**Finding the share of O replaced by F at which CsCuO (Cmcm) reaches a given lattice parameter a**

Which share of O replaced by F gives CsCuO (Cmcm) a lattice parameter a of 5.9189 Å, within 0.0010 Å? Runs with PBEsol in Quantum ESPRESSO 7.5 settle the question. Calculations are available only at the following settings: 0, 8.33, 12.5 and 25 %.

A first run is made at 12.5 %. It gives 5.9053 Å. The result lies below the target, and one run cannot show which way to move. The run at 0 % gives 5.8893 Å.

By a linear estimate, the target lies at about 23.1 %. The next run uses the nearest available setting, 25 %, and gives 5.9184 Å. This is within the tolerance, which ends the search after three runs.